### Finding the pressure that gives ZrHf3N4 (Cmmm) a wanted mean nearest-neighbour distance

We look for the pressure that brings the mean nearest-neighbour distance of ZrHf3N4 (Cmmm) to 2.2428 Å, allowing a deviation of 0.0008 Å. The runs are PBE calculations carried out in VASP 6.6.1. Calculations are available only at 0, 1.5, 3 and 6 GPa, so the answer has to be chosen from among these settings.

At 0 GPa, the first run gives a value of 2.2588 Å. As the value we have is too high, we use the fact that pressure usually brings the atoms closer together to decide where to go next. This points to 1.5 GPa, for which the calculation gives 2.2548 Å.

A straight line through the last two runs reaches the target at about 6.0 GPa. The nearest available setting is 6 GPa, which gives 2.2433 Å. With this result inside the tolerance, the search is finished.